Which of 8 crystals of space group I4/mcm has a mean nearest-neighbour distance of 1.9632 Å, within 0.0400 Å? Candidates were calculated one at a time using vdW-DF-cx in SIESTA. The candidates and their known mean atomic mass were as follows.

| candidate | mean atomic mass (u) |
|---|---|
| LaAlO3 | 42.78 |
| AgAuF4 | 63.47 |
| LiGaTe2 | 82.97 |
| KN3 | 20.28 |
| LaLuO3 | 72.38 |
| GaTlTe2 | 132.33 |
| CsPbF3 | 79.42 |
| KP3 | 33.00 |

Previous results for crystals of space group I4/mcm had shown that a higher mean atomic mass was mostly accompanied by a larger mean nearest-neighbour distance, and the next pick was based on this.

The search started with LiGaTe2, which gave 2.8421 Å. Since the value exceeded the target, KN3 was chosen for its lower mean atomic mass of 20.28 u. The result was 1.7606 Å. The last two results, joined by a straight line, indicated a mean atomic mass of roughly 32.02 u. The next candidate was KP3 (33.00 u), giving 2.5007 Å. The search was closed after three runs with no crystal found. The guiding rule and the results placed the required mean atomic mass between 20.28 u and 33.00 u. No remaining candidate had a mean atomic mass in that interval. The nearest value recorded was 1.7606 Å, for KN3.